This page tracks a search for the biaxial strain in the (10-10) plane that brings the band gap of Sr2IBr3 (P-6m2) to 2.76 eV within 0.01 eV, with each run done in Quantum ESPRESSO at the LDA level. Only the settings 0, +0.75, +1.5 and +2.25 % are available for runs, so the search is limited to these.

Starting from 0 %, the result is 2.91 eV. Since the extreme setting we began with gave a value that was too high, the search could only proceed in one direction. Running +1.5 % next gave 2.76 eV. The result is within the tolerance, which completes the search after two runs.